# Finding the strain along [001] under uniaxial stress at which YScIn2N4 (Pmmm) reaches a chosen maximum zone-centre phonon frequency without LO shift

The aim here is to find the strain along [001] under uniaxial stress at which the maximum zone-centre phonon frequency without LO shift of YScIn2N4 (Pmmm) reaches 563.9 cm⁻¹, within 2.0 cm⁻¹. This is done with calculations using PET-MAD-S 1.6 in UPET. No settings other than 0, +1, +2 and +3 % can be used in the calculations.

At +3 %, the first calculation gives 558.3 cm⁻¹. Since the first result was too low and it came from the setting at the very end of the range, the search had to move in the only direction left. This led to +1 %, which gave 577.1 cm⁻¹.

The last two results suggest, using a straight line, that the target lies at about +2.4 %. The run at +2 %, the nearest available setting, gives 568.4 cm⁻¹. The target of 563.9 cm⁻¹ lies between the results for +2 % and +3 %, which are neighbouring settings, but neither result is within the tolerance. The closest is +2 %, with 568.4 cm⁻¹. A straight line between the two results reaches the target at about +2.4 %.